Tuning the band gap of ZrSi2GeO8 (P2/m) through the biaxial strain in the (100) plane

The aim of this part of the work was to locate the biaxial strain in the (100) plane for which the band gap of ZrSi2GeO8 (P2/m) equals 1.349 eV within a tolerance of 0.008 eV. The calculations were carried out with PBEsol in GPAW. Prior to these calculations, the crystal structures were relaxed with PBE. Since runs are possible only at -2, -1, 0, +1 and +2 %, the answer is restricted to these values.

We began at −2 %, where the calculation yields 1.310 eV. The opening run used an extreme setting and fell short of the target. This left settings on only one side to test, so 0 % was tried next and yielded 1.374 eV. From a linear estimate through the previous two runs, the target should lie at about −0.8 %. The closest setting that can be used is −1 %, and it gives 1.332 eV. The search closed without success. Of the two adjacent settings −1 % and 0 %, whose results enclose the target of 1.349 eV, −1 % comes nearer with 1.332 eV, but still lies outside the tolerance, as does the other. Interpolating linearly between them gives about −0.6 % for the target.